This search looks for the biaxial strain in the (0001) plane that gives SrCaF4 (R-3m) a minimum direct gap of 9.70 eV, with a tolerance of 0.02 eV. All runs use B3LYP in VASP. Structures used here come from an earlier relaxation with PBEsol. Runs are available only at -1.5, 0, +1.5 and +3 %.

A first calculation at +3 % yields 9.37 eV. With the extreme setting, the first result was too low. The search therefore continued on the one remaining side with +1.5 %, which gave 9.48 eV.

By a straight line through the two latest values, the target lies at about -1.5 %. At -1.5 %, the nearest setting, the result is 9.69 eV. This meets the target of 9.70 eV within the tolerance, and the search stops after three runs.